Search among crystals with the zinc-blende structure for a target band gap

Calculations with B3LYP in VASP are made for one candidate after another, to find which of 14 crystals with the zinc-blende structure has a band gap of 1.76 eV within 0.10 eV. Structural relaxation had been carried out earlier with PBE, not with the method of these calculations. Each candidate's mean atomic mass is known beforehand and given in the table.

```
candidate,mean atomic mass (u)
CdTe,120.0
ZnO,40.7
AlP,29.0
ZnSe,72.2
ScAs,59.9
InAs,94.9
SnC,65.4
InP,72.9
BAs,42.9
GaP,50.3
ScN,29.5
ZnS,48.7
SiC,20.0
AlN,20.5
```

Previous calculations on crystals with the zinc-blende structure show a tendency for the band gap to be smaller when the mean atomic mass is higher, and this informs the selection.

The first candidate is ZnS, whose band gap comes out as 3.55 eV. As the value is above the target, InAs is tried next, having a higher mean atomic mass (94.9 u). It yields 0.35 eV. The last two results, joined by a straight line, point to a mean atomic mass near 74.5 u. The closest remaining candidate, InP (72.9 u), gives 1.47 eV. By a linear estimate from the last two results, the target corresponds to a mean atomic mass of about 67.2 u. The nearest remaining candidate is SnC, at 65.4 u. It gives 1.75 eV. This crystal fulfils the requirement. No further candidates are examined.